Crystals that contain zinc: selection by effective electron mass

One of 11 crystals that contain zinc is to be found whose effective electron mass is 0.243 mₑ, to within 0.006 mₑ. PBEsol+U calculations in VASP treat one candidate at a time. The geometries come from a prior relaxation with PBE. Known band gaps of the candidates, from earlier calculations:

| candidate | band gap (eV) |
|---|---|
| Zn5CdSeS5 (P3m1) | 1.3 |
| Mg2Zn3Te3Se2 (R3m) | 0.7 |
| MgZn4CdO6 (Cm) | 0.9 |
| Zn2CdO3 (Cmc2_1) | 0.5 |
| MgZnF4 (P-42_1m) | 5.2 |
| Zn3Cd4Te6Se (R3m) | 0.4 |
| ZnSiN2 (P3m1) | 1.0 |
| MgZn2O3 (Cmc2_1) | 1.9 |
| Zn3Be2Te3Se2 (R3m) | 0.9 |
| MgZn2Cd3O6 (Cm) | 0.4 |
| Ca2Zn3Te3Se2 (R3m) | 0.6 |

Earlier results for crystals that contain zinc show that those with a larger band gap mostly have a larger effective electron mass. This guides the choice.

For MgZnF4, the first candidate, the effective electron mass is 0.505 mₑ.

The result is above the target. A smaller band gap is needed, so MgZn2O3 (1.9 eV) comes next and gives 0.246 mₑ.

This crystal meets the target 0.243 mₑ, and the search ends.